Calculations with PET-MAD-S 1.6, run in UPET, were set up to find the share of Ga replaced by Al at which the volume per atom of Ga5InN6 (Pm) reached 11.22 Å³, give or take 0.04 Å³. Only a fixed set of settings was available for the simulations: 0, 40, 60, 80 and 100 %.

At 80 %, the starting point, the result was 11.38 Å³. That was too high, and a single run could not show which way to go, so a second run followed at 60 %. It gave 11.52 Å³. The change was in the wrong direction, so 100 % was tried next and gave 11.23 Å³. The value was within the tolerance of the target, which ended the search after three runs.